The question was at which share of Si replaced by Al the lattice parameter b of ZrTiSi2 (P2_1/m) reaches 3.6847 Å, within 0.0010 Å. It was answered by calculations with PET-OMAD-S in UPET. The answer has to be looked for among 0, 6.25, 12.5 and 25 %, since runs are possible at these settings only.

The search was started at 12.5 %, where 3.7044 Å was obtained. Too high a value was obtained, and one run does not show which way to go. A second run at 6.25 % gave 3.6930 Å.

A linear estimate from the last two runs puts the target at about 1.7 %, so the nearest setting available, 0 %, was used next. It gave 3.6853 Å. This agrees with the target of 3.6847 Å within the tolerance. In total, three runs were made.